Among 12 crystals that contain calcium, one is sought whose minimum direct gap lies within 0.3 eV of 8.1 eV. Each candidate is calculated in turn with G0W0@PBE in ABINIT. Structural relaxation preceded these calculations and was done with PBE.

Known mean atomic mass of the candidates:

```
candidate,structure,mean atomic mass (u)
CaMgAsBr,Pmm2,54.80
CaHI,P6_3/mmc,56.00
CsCaCl3,cubic perovskite,55.87
K2Ca2SbAs,P4mm,59.17
Ca3SbAs,Pmm2,63.38
K2Ca2AsP,P4mm,44.04
CaHfSO2,P4/mmm,56.53
CaTiO3,R3m,27.19
CaHfO3,cubic perovskite,53.31
CaO,rock salt,28.04
CaCl2,Pnnm,36.99
K2Ca2BiAs,P4mm,73.71
```

The choice is guided by earlier results for crystals that contain calcium: in most of them, a higher mean atomic mass is accompanied by a smaller minimum direct gap. Candidate 1: CaHI. Result: 5.1 eV. Below target. Next: CaCl2, lower mean atomic mass (36.99 u). Result: 8.2 eV. The crystal sought has thus been found, and the search is complete.